The question here is what pressure brings the volume per atom of HgPbSe2 (R-3m) to 26.935 Å³, to within 0.100 Å³. Calculations with LAK in VASP 6.6.1 answer it. The runs are limited to the following settings: 0, 1.5, 3 and 6 GPa.

First run at 0 GPa: 28.443 Å³. Pressure lowers the volume per atom. Given that the value is too high, 3 GPa is the sensible next setting, and it gives 26.951 Å³. This one is inside the tolerance, and the search ends with two runs.